We wish to determine the biaxial strain in the (100) plane for which HfSiSe (P4/nmm) has a maximum zone-centre phonon frequency without LO shift of 344 cm⁻¹, allowing a tolerance of 1 cm⁻¹. Each trial is a calculation with r2SCAN, carried out in GPAW. Calculations are available only at the following settings: -1, 0, +1 and +2 %.

A first calculation at 0 % gives a value of 339 cm⁻¹. The result lies below the target. To learn in which direction to move, we make a second run at −1 % and obtain 344 cm⁻¹. This lies within the tolerance of the target, and the search ends here after two runs.